InAlN2 (P3m1): finding the strain along [0001] under uniaxial stress that gives a target density

At which strain along [0001] under uniaxial stress does the density of InAlN2 (P3m1) come to 5.343 g/cm³, within 0.007 g/cm³? This is determined here by calculations with PBE+D3(BJ), carried out in VASP 6.6.1. Only the settings -3, -1.5, 0, +1.5 and +3 % were available for the runs.

At −3 %, the first calculation gives a value of 5.497 g/cm³.
At this point the result is too high. It is known that stretching a crystal usually lowers its density. This points the search toward 0 %, where the value is 5.429 g/cm³.
From the last two runs, a linear estimate puts the target at about +3.8 %. The closest setting available is +3 %, and there the result is 5.347 g/cm³.
The value is close enough to the target, and the search ends after three runs.